This search looked for a crystal among 10 crystals that contain sulfur whose density was 4.489 g/cm³ to within 0.200 g/cm³. Each candidate was calculated separately with r2SCAN in VASP. The candidates and their known mean atomic mass were as follows.

```
candidate      structure  mean atomic mass (u)
Mg3Cd2Se2S3          R3m                 55.19
GaCuS2              Ama2                 49.35
Pb4Te2SeS           Pmm2                149.38
SnPb4Te2S3          I4mm                129.89
ZnCS3               R-3c                 34.71
HfSnSO2           P4/mmm                 72.25
Sn4PbTe3S2          I4mm                112.90
CsRbCu2S4           Amm2                 59.21
TiSn3Te2Se2S4       C2/m                 78.78
La2BeSb2S          P-6m2                 93.74
```

In earlier results for crystals that contain sulfur, a higher density was mostly found where the mean atomic mass was higher. This trend guided the search.

The first calculation, for SnPb4Te2S3, gave 7.285 g/cm³. Since the last result exceeded the target, HfSnSO2 was tried next, as its mean atomic mass of 72.25 u was lower. It gave 7.019 g/cm³. To bring the value down toward the target, ZnCS3 was taken next for its lower mean atomic mass of 34.71 u. The result was 3.344 g/cm³. A straight line through the last two results put the target at a mean atomic mass of about 46.41 u. Of the remaining candidates, GaCuS2 came nearest, with 49.35 u, and it gave 4.387 g/cm³. Its result lay close enough to the target of 4.489 g/cm³, so this was the crystal that was looked for.